Among 9 vanadium-doped crystals that contain sulfur, the one with a substitution energy of 0.381 eV, within 0.070 eV, is sought. Candidates are calculated one after another with PBEsol, using the unnamed code.

The candidates and their distances to the site's neighbours, taken from earlier calculations, are as follows.

| candidate | crystal structure | defect | mean distance to neighbours (Å) |
|---|---|---|---|
| BeAg2SnS4 | I-4 | V-doped, cell of 32 atoms | 2.2247 |
| Nb3S4 | P6_3/m | V-doped, cell of 28 atoms | 2.5307 |
| CuSbS2 | Pnma | V-doped, cell of 32 atoms | 2.2993 |
| TiS | NiAs type | V-doped, cell of 36 atoms | 2.4212 |
| ZnS | wurtzite | V-doped, cell of 48 atoms | 2.3535 |
| Cu2SiS3 | Cc | V-doped, cell of 36 atoms | 2.2342 |
| TaWS4 | – | V-doped, sheet, cell of 36 atoms | 2.3528 |
| SrSO3 | P2_1/m | V-doped, cell of 30 atoms | 1.7053 |
| NbWS4 | – | V-doped, sheet, cell of 36 atoms | 2.3508 |

Previous results for vanadium-doped crystals that contain sulfur show distance to the site's neighbours and substitution energy rising together in most cases, those with a larger distance to the site's neighbours having a higher substitution energy. This was used to direct the search.

For the first candidate, V-doped Cu2SiS3, the substitution energy comes out as −0.286 eV.

Since the result is too low, V-doped TiS is chosen next for its larger distance to the site's neighbours of 2.4212 Å. Its calculated value is 1.144 eV.

The straight line through the two latest results indicates a distance to the site's neighbours of about 2.3214 Å. Among those left, V-doped CuSbS2, at 2.2993 Å, is nearest. It yields 0.344 eV.

Its value lies within the tolerance, and it is thus the crystal sought.